Screening crystals that contain nickel for a target degree of spin polarisation near the Fermi level

The aim is to find, among 9 crystals that contain nickel, one with a degree of spin polarisation near the Fermi level of 75.2 % within 1.0 %. Candidates are calculated one by one using rSCAN in GPAW. All structures were first relaxed with PBEsol and then used unchanged in the calculations. The table below gives the known mean atomic mass of every candidate.

| candidate | structure | mean atomic mass (u) |
|---|---|---|
| FeNi3 | Cu3Au type | 58.0 |
| NiPt3 | Cu3Au type | 161.0 |
| Fe2Ni | Cmme | 56.8 |
| FeCoNiPt | Pmmm | 92.1 |
| NiO | zinc blende | 37.3 |
| FeNiPt2 | P4/mmm | 126.2 |
| Ni2Pd | CdI2 type | 74.6 |
| CoNiPtRu | Pmmm | 103.4 |
| NiCu | P3m1 | 61.1 |

Earlier results for crystals that contain nickel show that those with a higher mean atomic mass mostly have a lower degree of spin polarisation near the Fermi level, and this guides the choice of the next candidate.

We begin with NiO, which gives 100.0 %. Since the value is too high, Ni2Pd is tried next because of its higher mean atomic mass of 74.6 u. Its result is 75.5 %. With this result inside the tolerance, the crystal sought has been found.